Finding the biaxial strain in the (001) plane at which KTaO3 (cubic perovskite) reaches a target density

Using PBEsol in GPAW, we searched for the biaxial strain in the (001) plane at which the density of KTaO3 (cubic perovskite) equalled 6.947 g/cm³ within 0.030 g/cm³. Runs could be carried out only at -2.4, -1.2, 0, +1.2 and +2.4 %, so the search was restricted to these settings.

We began at 0 % and obtained 7.002 g/cm³.
Given a value that was too high, and given that stretching a crystal usually lowers its density, the search moved to +1.2 %. The calculation returned 6.864 g/cm³.
We found that the target of 6.947 g/cm³ fell between the results for 0 % and +1.2 %, which were adjacent settings. Neither was within the tolerance. The best available setting was therefore 0 %, with 7.002 g/cm³, and a straight line between the two results suggested about +0.5 %.